# Biaxial strain in the (001) plane and the effective electron mass of Zr3Hf2O10 (I4/mmm)

This section determines the biaxial strain in the (001) plane at which the effective electron mass of Zr3Hf2O10 (I4/mmm) reaches 0.82 mₑ, within 0.01 mₑ. The question is answered by calculations with PBE in VASP. The set of permitted settings comprises -1.5, -1, -0.5 and 0 % and nothing beyond these.

A first calculation is carried out at 0 % and returns 0.90 mₑ. A result above the target at the outermost setting leaves only one direction open for the search. The calculation proceeds to −0.5 %, which gives 0.86 mₑ. A linear estimate based on the last two results places the target near −1.00 %. The run is therefore made at −1 %, the closest available setting, and yields 0.83 mₑ. This agrees with the target within the tolerance, so no further calculation is required.

All of the runs are collected below, in the sequence in which they were made.

| strain (%) | electron mass (mₑ) |
|---|---|
| 0 | 0.90 |
| −0.5 | 0.86 |
| −1 | 0.83 |